This section searches 12 crystals of three elements for a Young's modulus of 42.85 GPa, within 7.00 GPa. Each candidate is calculated in turn with rev-vdW-DF2 in CP2K.

The volume per atom of each candidate is known from earlier calculations. The table lists these values.

| candidate | structure | volume per atom (Å³) |
|---|---|---|
| Li2NiO2 | Immm | 9.447 |
| SrSnO3 | cubic perovskite | 14.001 |
| Zn3CdS4 | P-43m | 21.413 |
| MoSnTe4 | P3m1 | 29.966 |
| Ge4SeS3 | R3m | 21.967 |
| ScPtSb | half-Heusler | 21.741 |
| Si2SnC | Fmm2 | 19.149 |
| Al3AsP2 | I-4m2 | 21.574 |
| SrZrO3 | cubic perovskite | 14.493 |
| KSnP | P6_3mc | 30.196 |
| LaSn2Pb | P4/mmm | 29.817 |
| TaSnSe4 | P2/m | 25.655 |

Among crystals of three elements, a larger volume per atom mostly goes with a lower Young's modulus. The search uses this to pick candidates.

The search starts with Al3AsP2. The result is 112.59 GPa. Too high a value calls for a larger volume per atom. The next candidate is LaSn2Pb, at 29.817 Å³. The result is 55.92 GPa. This result is too high. A crystal with a larger volume per atom is therefore next. This is KSnP, with a volume per atom of 30.196 Å³. It gives 46.51 GPa. This value is close enough to the target. No further crystal is checked.